**Reaching a chosen lattice parameter c in ZnPbTe2 (R-3m) by adjusting pressure**

We want to find the pressure at which ZnPbTe2 (R-3m) attains a lattice parameter c of 21.13 Å, to within 0.01 Å. This is done with a series of calculations using PBEsol in GPAW 26.7.0. The settings available for the runs are limited to 0, 0.5, 1 and 1.5 GPa.

The search opens with a run at 0.5 GPa, and the result is 21.23 Å. The result up to this point is too high. It is known that pressure usually shortens the lattice parameters, so the setting has to be shifted accordingly, and with 1.5 GPa the calculation gives 21.13 Å. This lies within the tolerance of the target, so the search ends here.